The question is at which share of Zn replaced by Ca the density of Hf4Zn3SnO12 (Im-3) reaches 8.30 g/cm³, within 0.06 g/cm³. I answered it with SevenNet-l3i5 calculations in SevenNet 0.13.0. For this one, runs can be done at 0, 33.3, 66.7 and 100 % and nowhere in between.

At 33.3 % the result is 7.91 g/cm³.

Too low, but a single run doesn't show the trend. A second run at 0 % gives 8.33 g/cm³.

That is within the tolerance, so the search stops here.

Between the runs, 8.30 g/cm³ itself would be hit at around 2.4 %.